Finding a crystal with a given isotopically pure lattice thermal conductivity at 300 K among crystals with the zinc-blende structure

Goal: one of 13 crystals with the zinc-blende structure with an isotopically pure lattice thermal conductivity at 300 K of 252.6 W/(m K), within 20.0 W/(m K). Candidates are calculated singly with PET-OMAD-S in UPET 0.3.1.

Earlier calculations provide the transverse speed of sound for all candidates, as follows.

```
candidate  transverse speed of sound (km/s)
BN                                     9.79
GaSb                                   2.16
SiGe                                   3.43
TiC                                    3.59
CdSe                                   1.61
InSb                                   2.03
BeS                                    5.10
CdTe                                   1.53
AlN                                    5.95
BP                                     6.67
InAs                                   2.17
AlAs                                   3.15
BeO                                    6.86
```

Earlier results for crystals with the zinc-blende structure show that those with a higher transverse speed of sound mostly have a higher isotopically pure lattice thermal conductivity at 300 K. I use this to choose the next candidate.

I start with BN, which gives 1590.3 W/(m K). That is too high, so I take a crystal with a lower transverse speed of sound next: InSb, whose transverse speed of sound is 2.03 km/s. It gives 14.0 W/(m K). Drawing a straight line through the last two points, I expect the target near a transverse speed of sound of 3.20 km/s. I take AlAs, at 3.15 km/s the nearest one left, and get 63.8 W/(m K). From the last two results, a linear estimate puts the target at a transverse speed of sound of about 7.40 km/s. Among the remaining crystals, BeO is closest with 6.86 km/s. It gives 398.7 W/(m K). A linear estimate from the last two results gives a transverse speed of sound of roughly 5.24 km/s. The closest remaining candidate is BeS (5.10 km/s), which yields 226.1 W/(m K). Linear estimate from the last two runs: a transverse speed of sound of about 5.37 km/s. Of those left, AlN (5.95 km/s) is nearest and gives 310.2 W/(m K). No untried candidate has a transverse speed of sound in the window from 5.10 km/s to 5.95 km/s, which is where the results and the search rule point. I therefore end the search after six runs. The nearest value came from BeS: 226.1 W/(m K).